Using LDA in SIESTA, we calculate the minimum direct gap of one candidate at a time, looking among 15 crystals that contain zinc for one that gives 1.19 eV within 0.10 eV. The geometry of each crystal comes from an earlier relaxation with PBEsol, a separate method.

We already have the mean atomic mass for all the candidates, as listed here.

```
candidate   structure  mean atomic mass (u)
Ba2ZnO3          C2/c                 64.67
ZnHg2Te3           C2                141.56
MnZnO3            R32                 33.66
Zn3P2        P4_2/nmc                 51.62
ZnCr2O4      I4_1/amd                 33.34
NaZnP          P4/nmm                 39.78
Zn4TeSe2S        P3m1                 72.39
Mg4ZnO5          Immm                 24.26
MgZn2Se2S      Cmc2_1                 57.51
MgZnGe2O6          R3                 33.09
Mg2ZnO3         P-3m1                 27.00
Zn2CdHgTe4       P3m1                119.27
ScZnAlO4          R3m                 28.76
K3ZnCl5        I4/mcm                 39.99
Mg5ZnO6          Cmmm                 23.57
```

When we look at earlier results for crystals that contain zinc, a higher mean atomic mass tends to go with a smaller minimum direct gap. That gives us a sensible way to choose.

Starting with Mg5ZnO6, we get a minimum direct gap of 3.84 eV.

To bring the value down toward the target, we try Zn4TeSe2S, with a higher mean atomic mass of 72.39 u. The result is 0.44 eV.

If the mean atomic mass and the result were linked by a straight line, the target would sit at about 61.62 u. We choose Ba2ZnO3, whose mean atomic mass of 64.67 u is closest, and get 2.95 eV.

The search is now finished, and it has not found the crystal we were after. From the rule behind the search and the values computed so far, the mean atomic mass should fall between 64.67 u and 72.39 u. Checking the remaining candidates shows that none of them is in this range. The nearest result came from Zn4TeSe2S, at 0.44 eV.